I look for the pressure at which the lattice parameter a of W2Sn2Se5S3 (P3m1) comes to 3.404 Å, within 0.005 Å, using PBE+D3(BJ) in VASP 6.6.1. Only the settings 0, 2, 4, 6 and 8 GPa can be calculated here.

I start at 6 GPa, which gives 3.354 Å.

The last result was too low. Since pressure usually shortens the lattice parameters, the target lies toward 4 GPa, and that run gave 3.378 Å.

A straight line through the last two runs reaches the target at about 1.8 GPa. The nearest available setting is 2 GPa, which gives 3.403 Å.

This result is within the tolerance, which ends the search after three runs.